The question is which of 11 crystals of space group Cc reaches a minimum direct gap of 2.99 eV, to within 0.08 eV. Each candidate is calculated in turn using PBE+D3(BJ) in GPAW. All structures used here had first been relaxed with PBEsol.

Below, the table lists the mean atomic mass of each candidate, which is already known.

```
candidate  mean atomic mass (u)
Si2GeN4                   26.40
Al2GaP3                   36.10
Cd4SiS6                   60.92
AlGaInN3                  42.26
Ge2SiN4                   32.77
Al2GaSb3                  81.49
Al2S3                     30.03
ZnP2O6                    24.81
Al2GaAs3                  58.08
Ga2S3                     47.13
In2S3                     65.16
```

For crystals of space group Cc, earlier results show that a higher mean atomic mass mostly goes with a smaller minimum direct gap, and the choice of candidates followed this trend. ZnP2O6 is calculated first, with a result of 4.95 eV. Too high, so a crystal with a higher mean atomic mass is tried: Al2GaAs3, at 58.08 u, which gives 1.48 eV. A straight line through the last two results puts the target at a mean atomic mass of about 43.60 u. Of the remaining candidates, AlGaInN3 comes nearest (42.26 u), and it gives 1.77 eV. Because this is too low, we move to a lower mean atomic mass and calculate Si2GeN4, whose mean atomic mass is 26.40 u. This gives 3.52 eV. A linear estimate from the last two results points to a mean atomic mass of about 31.20 u. The closest remaining candidate is Al2S3, with 30.03 u, which gives 2.96 eV. The search stopped here, since this crystal gives the required value within the tolerance.